Finding a crystal with a chosen volume per atom among crystals that contain sodium

The search looks among 11 crystals that contain sodium for one with a volume per atom of 11.61 Å³, to within 0.30 Å³. Candidates are calculated one after the other with PBE+U in VASP. Below, each candidate is listed with its mean atomic mass, which is known beforehand.

```json
[
  {"candidate": "RbNa7Ni2O6", "structure": "C2/m", "mean atomic mass (u)": 29},
  {"candidate": "NaLuMn6O8", "structure": "R3", "mean atomic mass (u)": 41},
  {"candidate": "K3NaMnO4", "structure": "C2/c", "mean atomic mass (u)": 29},
  {"candidate": "Na4Cr3Fe3O12", "structure": "F222", "mean atomic mass (u)": 28},
  {"candidate": "CsNaCrO3", "structure": "Cmcm", "mean atomic mass (u)": 43},
  {"candidate": "Na4CoSbO5", "structure": "Cmcm", "mean atomic mass (u)": 32},
  {"candidate": "Na2MgMn3O8", "structure": "R-3m", "mean atomic mass (u)": 26},
  {"candidate": "Na3LiNi4F12", "structure": "Pm", "mean atomic mass (u)": 27},
  {"candidate": "NaEu2AlP3", "structure": "C2/m", "mean atomic mass (u)": 64},
  {"candidate": "RbNa7Mn2O6", "structure": "C2/m", "mean atomic mass (u)": 28},
  {"candidate": "Na2Ni2O3F2", "structure": "C2", "mean atomic mass (u)": 28}
]
```

The choice is guided by a trend seen in earlier results for crystals that contain sodium: those with a higher mean atomic mass mostly show a larger volume per atom. The calculation for NaLuMn6O8, the first candidate, gives 12.18 Å³. Too high, so Na4CoSbO5 is tried next, with a lower mean atomic mass of 32 u. Its result is 14.09 Å³. Contrary to the rule of thumb, Na4CoSbO5 took the value further from the target. The mean atomic mass is evidently not the only factor, and the search goes on. Since the value is too high, the search turns to a lower mean atomic mass, choosing Na2MgMn3O8 (26 u). It gives 11.40 Å³. With this result the target is met, and the search among the crystals is complete.